Target: an electronic permittivity of 6.51, within 0.20, among 11 crystals of space group R3m. Each candidate is calculated in turn with PBEsol in VASP.

Values of band gap from earlier calculations are given for each candidate in the table below.

| candidate | band gap (eV) |
|---|---|
| SrTiO3 | 1.908 |
| ScAlB2N4 | 2.265 |
| TlNO3 | 2.982 |
| KIO3 | 2.103 |
| Na2Li2SeO | 1.620 |
| BeCdSeS | 1.859 |
| Tl3SbO3 | 1.149 |
| ZrTiSnPbO6 | 2.012 |
| Al4GaP5 | 1.394 |
| Cs2CdSeSO6 | 3.288 |
| YAlB2N4 | 1.530 |

Earlier results for crystals of space group R3m show that those with a larger band gap mostly have a lower electronic permittivity. This was used to guide the choice.

The first candidate is TlNO3, with an electronic permittivity of 3.26. Since the last value falls short of the target, a candidate with a smaller band gap is chosen. SrTiO3 (1.908 eV) gives 6.25. Linear estimate: a band gap of about 1.815 eV. Nearest remaining candidate: BeCdSeS, at 1.859 eV. Result: 6.33. This crystal matches the target, so the search is stopped. Total: three runs.